Here the task is to find, among 10 crystals that contain germanium, a crystal whose density is 6.719 g/cm³, with a tolerance of 0.100 g/cm³. Each candidate is calculated separately with PBEsol, running Quantum ESPRESSO.

The following table gives the mean atomic mass of the candidates, which is known beforehand.

| candidate | mean atomic mass (u) |
|---|---|
| Sc2AgGeN4 (P-6m2) | 40.8 |
| GeC5 (P3m1) | 22.1 |
| Si4GePbN8 (I-4) | 36.0 |
| Ge3Pb (P-6m2) | 106.3 |
| SiGe2Sn (R3m) | 73.0 |
| Co4SiGe (P-6m2) | 56.1 |
| V2Mo2Si5Ge3 (Amm2) | 54.3 |
| Mo2SiGe (Heusler) | 73.2 |
| Ge2Sn2SeS3 (Cm) | 69.7 |
| GeO2 (P6_3/mmc) | 34.9 |

For crystals that contain germanium, I know from earlier results that the density mostly rises with the mean atomic mass. Where I need a higher density, I pick a candidate whose mean atomic mass is higher.

My first choice is Co4SiGe, with a result of 8.727 g/cm³. Too high, then. I move to GeC5, whose mean atomic mass is lower at 22.1 u, and get 4.823 g/cm³. Drawing a straight line through the two latest points, I expect the target at a mean atomic mass of about 38.6 u. I take Sc2AgGeN4, at 40.8 u, the nearest one left, and obtain 5.325 g/cm³. Too low, then. I move to V2Mo2Si5Ge3, whose mean atomic mass is higher at 54.3 u, and get 6.679 g/cm³. That is within the tolerance, so this is the crystal I was looking for.